Among 13 crystals that contain boron, one is sought whose effective electron mass equals 0.350 mₑ within 0.020 mₑ. The candidates are calculated one after the other with r2SCAN in GPAW 26.7.0.

For each candidate, the band gap has already been calculated. The values are as follows.

```
candidate  structure  band gap (eV)
AlB2SbP2        P3m1          0.610
B4AsN3         P-43m          0.989
Ba3BPO7       P6_3mc          3.766
GaB3As4        P-43m          0.696
Zn2AgBO4       I-42m          0.926
Ba2CaB2O6       R-3m          4.982
LuBO3           R-3c          5.736
BPO4             I-4          8.240
RbBSe3        P2_1/c          1.883
GaB5As6         Pmm2          0.565
Sc5BN6          P3m1          1.734
MgCdB4H16       Cmm2          5.077
NaBCl4          Cmcm          6.326
```

Since earlier results for crystals that contain boron show that a larger band gap mostly accompanies a larger effective electron mass, this relation serves as a guide in choosing among the candidates.

The first crystal calculated is B4AsN3, with a result of 0.325 mₑ.

The result lies below the target. The next choice is therefore RbBSe3, whose band gap of 1.883 eV is larger. Its result is 1.036 mₑ.

The result lies above the target. The next choice is therefore Sc5BN6, whose band gap of 1.734 eV is smaller. Its result is 0.354 mₑ.

The search is thus complete: this crystal meets the requirement within the tolerance.